### Setting biaxial strain in the (11-20) plane so that TiZnO3 (R-3) has the wanted in-plane stress

Search over biaxial strain in the (11-20) plane for TiZnO3 (R-3): the in-plane stress should come to 2.9 GPa within 0.7 GPa. Calculations: PBEsol, Quantum ESPRESSO. Calculations can be done at -2.4, -1.2, +1.2 and +2.4 % only.

At +2.4 % the calculation gives 6.0 GPa. Current value: too high. It is known that more stretching needs more tensile stress. This points to -1.2 % as the next setting, and it gives -3.6 GPa. Drawing a straight line through the last two results gives about +1.2 %. +1.2 % is the nearest setting and yields 3.3 GPa. That lies close enough to the target of 2.9 GPa, and the search stops here after three runs.